For MoTe2 (P6_3/mmc), I searched for the number of layers that brings the band gap to 1.139 eV ± 0.020 eV. All runs used LDA in CP2K. Structural relaxation was done separately, with rev-vdW-DF2, before these runs. The available settings are limited to 1, 2, 3 and 4 layers, and I have no runs at any other value.

I began with a run at 4 layers, which gave 0.757 eV. Because the first result was too low at the extreme setting, only one side of the range is left to search. I took 2 layers next and obtained 0.952 eV. I continued in the same direction to 1 layer, since the previous step had not gone far enough. It gave 1.137 eV. The result lies within the tolerance of the target, so no further runs are needed.